We require the pressure that brings the change in volume per atom of AlP (wurtzite) to -3.20 % (tolerance 0.20 %). Runs were made with VASP at the PBEsol level. Runs are limited to 1, 2, 3 and 4 GPa, and no intermediate settings are available.

At 4 GPa the result is -4.13 %. Because the first setting was at the edge of the range and its value was too low, the remaining settings all lie in one direction. 3 GPa follows and returns -3.18 %. This is within tolerance of the target, so the search ends after two runs.